Target: a formation energy of -0.39 eV/atom, within 0.06 eV/atom. The candidates are 13 crystals that contain iron. We run PBE calculations in the unnamed plane-wave code, one crystal after another. We already have mean nearest-neighbour distances for all candidates from earlier calculations. They are listed below.

| candidate | structure | mean nearest-neighbour distance (Å) |
|---|---|---|
| Ga3Fe3Co4Ni2 | P-3m1 | 2.4600 |
| Fe6Co5Ni | Pmmm | 2.4599 |
| NaFeAsO4 | Pnma | 1.8568 |
| Cr3Fe3Sn2 | P-6m2 | 2.4704 |
| RbBaFe4As4 | Cmmm | 2.5470 |
| FeSbO3 | R3c | 1.9533 |
| FeCoNi2Pd2Pt2 | Pmmm | 2.6462 |
| Fe2Pd | P-3m1 | 2.6243 |
| Fe2CoNi2 | Cm | 2.4839 |
| VFeO4 | I-4m2 | 1.8905 |
| Fe3Co4Pd5 | Pmmm | 2.6070 |
| FeCoB2 | I-4m2 | 1.9556 |
| Fe3Sn | Fm-3m | 2.6064 |

Earlier results for crystals that contain iron show a trend. Those with a larger mean nearest-neighbour distance mostly have a higher formation energy. We use this to guide the choice. We start with Fe2Pd. The result is 0.09 eV/atom. The result is above the target. The next candidate should have a smaller mean nearest-neighbour distance. We take Fe6Co5Ni, whose mean nearest-neighbour distance is 2.4599 Å, and get -0.04 eV/atom. Drawing a straight line through the last two results gives a mean nearest-neighbour distance of about 2.0173 Å. We pick FeCoB2, whose mean nearest-neighbour distance of 1.9556 Å is closest. It gives -0.38 eV/atom. This crystal matches the target within the tolerance. The search is done.